Sought: one of 8 crystals with the Heusler structure with a maximum atomic spin moment of 2.03 μB, within 0.10 μB. Candidates are calculated one at a time with LDA in VASP 6.6.1. Before these calculations, each structure was relaxed with PBEsol. Values of the density of states near the Fermi level, taken from earlier calculations, are listed for all candidates.

| candidate | DOS within 0.2 eV of the Fermi level (states/eV per atom) |
|---|---|
| MnNi2Sn | 0.704 |
| LaCeMg2 | 3.556 |
| VCo2Sn | 1.558 |
| MnFe2Si | 1.041 |
| CrCo2Si | 0.731 |
| MnRh2Sn | 0.582 |
| TaMn2Al | 0.847 |
| MnAlCo2 | 0.536 |

The choice is guided by earlier results for crystals with the Heusler structure: a higher density of states near the Fermi level usually comes with a smaller maximum atomic spin moment.

For TaMn2Al, the first candidate, the maximum atomic spin moment is 1.06 μB. The value lies below the target, so MnAlCo2 is chosen for its lower density of states near the Fermi level, 0.536 states/eV per atom. It yields 2.50 μB. The last two results, joined by a straight line, suggest a density of states near the Fermi level of about 0.638 states/eV per atom. The nearest candidate still available is MnRh2Sn at 0.582 states/eV per atom. It gives 3.62 μB. Against the rule of thumb, MnRh2Sn moved the result away from the target. The density of states near the Fermi level does not decide alone. To bring the value down, the next choice has a higher density of states near the Fermi level: CrCo2Si, with 0.731 states/eV per atom, giving 1.97 μB. This meets the target within the tolerance, so the search ends here with this crystal.